### Which biaxial strain in the (100) plane gives NiPt2IrSi4 (Pm) the strain normal to the plane I want

The question here is which biaxial strain in the (100) plane gives NiPt2IrSi4 (Pm) a strain normal to the plane of -1.918 %, within 0.200 %. I calculated it with PET-OMat-S in UPET. The only settings available for runs are -3, -1.5, +1.5 and +3 %.

Starting at -3 %, I get 2.789 %.

The result so far is too high. Since a crystal that is stretched in a plane usually gets thinner across it, I moved to +1.5 %, which gives -1.065 %.

By a straight line through the two latest results the target lies at about +2.5 %. At +3 %, the closest available, I get -1.996 %.

That is within the tolerance, so the search ends here.